For 10 crystals of space group Cm, the minimum direct gap is not yet known. The crystal that reaches 0.48 eV, within 0.04 eV, is located by calculating the candidates successively with PBE+D3 in CP2K. Before these calculations, the structures were relaxed with a different method, PBE+D3(BJ). The candidates, together with their known mean atomic mass, are as follows:

```
candidate,mean atomic mass (u)
Sn4Se5S3,80
In6Se5S,93
SnSeS,77
GaIn3TeSe3,97
AlInSe2,75
Ga5In3TeSe7,86
GaB5P2N4,20
In2Sb2Te3Se3,109
Ga3InSe4,80
SiGe5P6,48
```

Earlier results for crystals of space group Cm show that those with a higher mean atomic mass mostly have a smaller minimum direct gap. This guides the choice of candidates.

Ga3InSe4 is calculated first and gives 0.53 eV. A higher mean atomic mass is called for, as the last value was too high. For In6Se5S, with a mean atomic mass of 93 u, the calculation gives 0.32 eV. Being too low, this result points to a crystal with a lower mean atomic mass. The choice falls on Ga5In3TeSe7 (86 u), which yields 0.44 eV. This crystal is the one sought, and the search concludes after three runs.